Searching crystals that contain sulfur for a given minimum direct gap

I look for a minimum direct gap of 1.12 eV, within 0.04 eV, among 8 crystals that contain sulfur. The calculations are done with LDA in ABINIT, one crystal at a time. The crystal structures had been relaxed beforehand with a different method, HSE06.

I already know the mean atomic mass of all candidates. Here it is:

```
candidate          mean atomic mass (u)
CuCSN (R3m)                        30.4
SiS2 (I-42d)                       30.7
SnS2 (Fd-3m)                       60.9
AlAgS2 (P3m1)                      49.7
RbKS (P4/nmm)                      52.2
ZrSiS4 (I4_1/amd)                  41.3
CsRbS (P4/nmm)                     83.5
RbLiS (P4/nmm)                     41.5
```

I rely on a pattern seen earlier for crystals that contain sulfur: those with a higher mean atomic mass mostly show a smaller minimum direct gap.

Starting with AlAgS2, I get 1.68 eV.

Too high, then. I move to SnS2, whose mean atomic mass is higher at 60.9 u, and get 1.14 eV.

This is near enough to 1.12 eV, and I take this crystal as the one sought.